# Screening of crystals of space group P4/mmm by density

Which of 9 crystals of space group P4/mmm has a density of 6.5 g/cm³, within 0.1 g/cm³? The density is calculated with OFR2 in VASP 6.6.1 for one candidate at a time. Each candidate's mean atomic mass is known in advance and appears in the following table.

| candidate | mean atomic mass (u) |
|---|---|
| KSrTi2O6 | 31.84 |
| Zr2TiIn | 86.28 |
| Ga2PN | 46.11 |
| Pb2SeS | 131.36 |
| KSrZr2O6 | 40.52 |
| KSrHf2O6 | 57.97 |
| KMg4As2P | 39.64 |
| Zr2TiAl | 64.32 |
| Zr2TiZn | 73.92 |

The choice of candidates is guided by earlier results for crystals of space group P4/mmm, in which a higher mean atomic mass mostly coincides with a higher density.

1. The search starts with KSrTi2O6, whose density comes out as 4.4 g/cm³.
2. To raise the value, the next candidate is Zr2TiZn, with a higher mean atomic mass of 73.92 u. Its result is 6.4 g/cm³.

This crystal matches the target 6.5 g/cm³, so the search stops here after two runs.